We asked at which thickness of a film with (110) faces the work function of Au (bcc) reaches 5.32 eV, to within 0.01 eV, and answered this with PBE calculations in PySCF. The crystal structures used here had been relaxed beforehand with PBEsol. Only the settings 4.6, 6.9, 9.2 and 11.5 Å are accessible in these calculations.

A first run at 9.2 Å gives 5.10 eV. This falls short of the target. A second run, at 4.6 Å, is needed to see which way the value moves, and it gives 5.32 eV. The result falls within the tolerance, which completes the search after two runs.